**Biaxial strain in the (11-20) plane needed for a chosen density in NaMo3Se3 (P6_3/m)**

The question is which biaxial strain in the (11-20) plane gives NaMo3Se3 (P6_3/m) a density of 5.98 g/cm³, within 0.01 g/cm³. It was answered by calculations with PBE in VASP. Bear in mind that we can only look at -1.5, -1, -0.5 and 0 %, since those are the settings for which runs can be done here.

At -0.5 %, the starting point, the result is 6.01 g/cm³. The value so far is too high. Since stretching a crystal usually lowers its density, the next setting to try is 0 %, which gives 5.97 g/cm³. The search is finished: the result lies within the tolerance, reached in two runs. An interpolation between the runs puts the point where the value equals 5.98 g/cm³ at about -0.125 %.